### Matching a wanted in-plane stress in Si3Ge3N8 (Pm) by changing the biaxial strain in the (100) plane

For Si3Ge3N8 (Pm), I look for the biaxial strain in the (100) plane at which the in-plane stress comes to −4.68 GPa, within 0.90 GPa, using PBE in GPAW. I can run the calculations at -2.4, -1.2, +1.2 and +2.4 % and at no other settings.

The first result, at +2.4 %, is 8.36 GPa.

At this point the result is too high, and more stretching needs more tensile stress. That points to −1.2 %, and the run there gives −4.85 GPa. That is within the tolerance, and the search stops here.